We now ask at which strain along the line at right angles to a shortest lattice vector under uniaxial stress the band gap of BiSb3Te4Se2 (single layer) reaches 0.71 eV, to within 0.01 eV, and we answer this with calculations using PBE in CP2K 2026.2. We should keep in mind that runs are possible only at -0.8, 0, +0.8 and +1.6 %.

The search opens with a run at 0 %, which gives 0.67 eV. This is too low, and a single run does not tell us which way to move, so we make a second run at +0.8 %. It gives 0.62 eV. A straight line through the last two runs reaches the target at about -0.64 %. The nearest available setting is -0.8 %, which gives 0.71 eV. That falls within the tolerance, so no further runs are needed, and the search is complete after three runs.

All of the runs described above appear in the table below, which keeps them in the order in which they were made.

```
strain (%),band gap (eV)
0,0.67
0.8,0.62
-0.8,0.71
```